## Matching a wanted elastic constant C11 within crystals that contain calcium

Which of these 16 crystals that contain calcium comes to an elastic constant C11 of 150.61 GPa, within 4.00 GPa? Each is calculated in turn with PET-MAD-S 1.6+D3(BJ) using UPET.

Earlier calculations give the mean nearest-neighbour distance of each candidate:

\begin{tabular}{lrr}
\hline
candidate & structure & mean nearest-neighbour distance (Å) \\
\hline
CaZrS3 & R32 & 2.60 \\
SrCa2AsN & P4/mmm & 2.59 \\
Ca2H2BrCl & P4mm & 2.51 \\
CaAlPO & P6\_3mc & 2.05 \\
CaIn2Se4 & I-4 & 2.64 \\
CaS & rock salt & 2.84 \\
Ca4CBr4 & I4/mmm & 2.78 \\
SrCaI2F2 & R-3m & 2.78 \\
CaAlSbO & P6\_3mc & 2.14 \\
Sr2CaF6 & P-3m1 & 2.41 \\
Ca2AgSb & Heusler & 3.23 \\
CaHfS3 & R32 & 2.58 \\
CsRb4Ca2As3 & I4/mmm & 3.37 \\
CaPb3I8 & P-3m1 & 3.18 \\
Cs5Ca2As3 & I4/mmm & 3.45 \\
CaF2 & fluorite & 2.35 \\
\hline
\end{tabular}

Among crystals that contain calcium, a larger mean nearest-neighbour distance has mostly gone with a lower elastic constant C11 in earlier results, and the search uses this.

The calculation for Cs5Ca2As3, the first candidate, gives 40.30 GPa.

The last value is too low. A smaller mean nearest-neighbour distance points to CaF2, at 2.35 Å, which gives 148.40 GPa.

The search stops here, since this crystal meets the requirement. It took two runs.